## Matching a wanted density of states near the Fermi level within a set of crystals that contain gallium

Target: a density of states near the Fermi level of 0.88 states/eV per atom, with a tolerance of 0.01 states/eV per atom. Candidates: 11 crystals that contain gallium. Each is calculated in turn with optB88-vdW in SIESTA. Before these calculations, the structures were relaxed with r2SCAN.

The mean atomic masses of all candidates are available beforehand and listed here:

| candidate | mean atomic mass (u) |
|---|---|
| GaAgRe2 (P4/mmm) | 137.5 |
| GaAg6Sb (Pmm2) | 104.8 |
| ZrGa5Co (P4/mmm) | 71.3 |
| BaGa2SnO6 (P4/mmm) | 49.1 |
| Ga3Ge2 (P4/mbm) | 70.9 |
| MgGaIn2 (I-4m2) | 80.9 |
| GaHgSe2 (I4/mcm) | 107.1 |
| Al2Ga2PN3 (Cm) | 33.3 |
| GaSnH5 (Immm) | 27.6 |
| TiGa5Cu2 (I4/mmm) | 65.4 |
| LaGa5Co (P4/mmm) | 78.1 |

Earlier results for crystals that contain gallium show that those with a higher mean atomic mass mostly have a higher density of states near the Fermi level. We use this to guide the choice. We start with Al2Ga2PN3. Its density of states near the Fermi level comes out as 0.03 states/eV per atom. That's too low, so next is a crystal with a higher mean atomic mass: GaAgRe2, at 137.5 u. It gives 0.88 states/eV per atom. This is the crystal we were looking for, so the search ends here.